Goal: among 10 crystals of space group Cc, find one with a band gap of 2.185 eV (tolerance 0.090 eV). Each candidate is calculated separately in GPAW at the PBE level.

From previous calculations, the mean nearest-neighbour distance of each candidate is listed below.

| candidate | mean nearest-neighbour distance (Å) |
|---|---|
| AlAgTeSe | 2.554 |
| SiGeCSO | 1.828 |
| SiGe3 | 2.438 |
| Hf2SiN4 | 1.890 |
| AlGaSe3 | 2.396 |
| LiPSe2 | 2.401 |
| SiC2N4 | 1.450 |
| SiGe | 2.407 |
| ZnCdHgTe3 | 2.737 |
| GaIn2As3 | 2.559 |

For crystals of space group Cc, earlier results link a larger mean nearest-neighbour distance with a smaller band gap in most cases. Candidates are picked with this in mind.

1. The first calculation, for ZnCdHgTe3, gives 0.229 eV.
2. The result is below target. Next comes SiGeCSO, whose mean nearest-neighbour distance is smaller at 1.828 Å, and it gives 2.304 eV.
3. Drawing a straight line through the two latest points gives a mean nearest-neighbour distance of roughly 1.880 Å. Hf2SiN4, with 1.890 Å, is nearest and yields 2.279 eV.
4. Since the value is too high, a crystal with a larger mean nearest-neighbour distance is chosen next. This is AlGaSe3, with 2.396 Å, and it gives 1.285 eV.

Closest so far: Hf2SiN4, at 2.279 eV. The search rule and the results point to a mean nearest-neighbour distance from 1.890 Å to 2.396 Å for the wanted crystal, and no untried candidate has one in that range. Search closed after four runs with no crystal found.